Which of 15 films that contain aluminium has a minimum direct gap of 2.06 eV, within 0.07 eV? The minimum direct gap is calculated for one candidate at a time with PBEsol in VASP 6.6.1.

As a starting point, the table below gives the mean nearest-neighbour distance of each candidate, taken from earlier calculations.

| candidate | crystal structure | film | mean nearest-neighbour distance (Å) |
|---|---|---|---|
| ScAlTeC(11-20) | R3m | 15.2 Å | 2.135 |
| AlGaS3(001) | C2/m | 13.5 Å | 2.262 |
| Sc3Al2N5(010) | Immm | 4.4 Å | 2.076 |
| GaAlN2(100) | Pca2_1 | 13.6 Å | 1.863 |
| Al2GaAsP2(010) | Imm2 | 7.8 Å | 2.356 |
| AlGa2As2P(010) | Cm | 5.9 Å | 2.381 |
| AlGaB2N4(010) | Cm | 7.1 Å | 1.606 |
| AlIn2SbAs2(010) | Imm2 | 8.6 Å | 2.594 |
| AlB2N3(100) | I-4m2 | 5.4 Å | 1.502 |
| AlGaIn3P5(010) | Imm2 | 4.0 Å | 2.380 |
| Al4GaAsP4(010) | Cm | 3.9 Å | 2.305 |
| ScAl3N4(010) | Cm | 8.0 Å | 1.870 |
| Al2Ga3Sb5(11-20) | R3m | 4.3 Å | 2.613 |
| AlAgS2(110) | I-42d | 9.9 Å | 2.285 |
| Al2Ga2GeO8(001) | C2/m | 7.6 Å | 1.819 |

In films that contain aluminium, as earlier results show, those with a larger mean nearest-neighbour distance mostly have a smaller minimum direct gap. The search is directed accordingly.

The search begins with ScAlTeC(11-20). Its minimum direct gap is 0.52 eV. Since the result is too low, the next candidate should have a smaller mean nearest-neighbour distance. We choose AlB2N3(100), with 1.502 Å, and obtain 2.82 eV. A linear estimate from the last two results places the target near a mean nearest-neighbour distance of 1.711 Å. The closest remaining candidate is AlGaB2N4(010) (1.606 Å), which yields 2.07 eV. This crystal is therefore the one that was sought, and the search ends after three runs.